Let's find the biaxial strain in the (0001) plane at which the volume per atom of Co2PtRuSi8 (R3m) hits 14.073 Å³, within 0.010 Å³. We use VASP with PBE for each run. The list of possible settings is short: -3, -2, -1 and 0 %. Nothing outside that list can be run.

At 0 %, our first calculation comes out at 14.232 Å³. The value so far is too high. We know that stretching a crystal usually gives it more volume, so the next setting should be on the side this points to. That is -1 %, and it gives 14.115 Å³.

The direction was right, the step was too small. So we continue to -2 % and get 14.073 Å³. This result is close enough to the target of 14.073 Å³, which ends the search.